I searched for the biaxial strain in the (100) plane at which the minimum direct gap of RbK5S6 (Amm2) comes to 2.75 eV, with a tolerance of 0.01 eV, running HSE06@PBE in GPAW. The crystal structures come from a prior PBE relaxation. Runs are only possible at -4.5, -3, -1.5 and 0 %, so I'll stick to those.

My first run was at 0 %, which gives 2.82 eV. With the first run placed at one end of the range of settings and its result too high, all remaining candidates lie on a single side. Among them, -3 % comes next, and it gives 2.69 eV. The straight line through the last two results hits the target around -1.6 %. The closest setting is -1.5 %, and that gives 2.76 eV. With 2.76 eV at -1.5 %, the target of 2.75 eV is met after three runs.